The task was to find the biaxial strain in the (110) plane that brought the density of BP (zinc blende) to 2.98 g/cm³, within 0.01 g/cm³. Calculations were done with r2SCAN in VASP. Runs were possible only at -0.75, 0, +0.75 and +1.5 %.

Starting at −0.75 %, we obtained 3.02 g/cm³.

Because stretching a crystal usually lowers its density, and the value so far was too high, we moved to 0 %. It gave 2.98 g/cm³.

That result lay close enough to the target of 2.98 g/cm³, so no further runs were made.